We have been determining, by calculation with PET-OMAD-S+D3(BJ) in UPET, which biaxial strain in the (0001) plane gives Al2GaIn2N5 (R3m) an in-plane stress of -9.28 GPa to within 0.80 GPa. Our runs are restricted to -2.4, -1.2, +1.2 and +2.4 %, which means any answer must come from among these points.

We began at +2.4 % and obtained 7.59 GPa.

Since more stretching needs more tensile stress, and the value found so far was too high, the search shifted to +1.2 %, where the result was 3.96 GPa.

Drawing a straight line through the two most recent results puts the target near -3.2 %. We therefore chose -2.4 %, which is as close as the settings allow, and found -9.03 GPa.

The result matches the target of -9.28 GPa within the tolerance, and with three runs made the search was finished.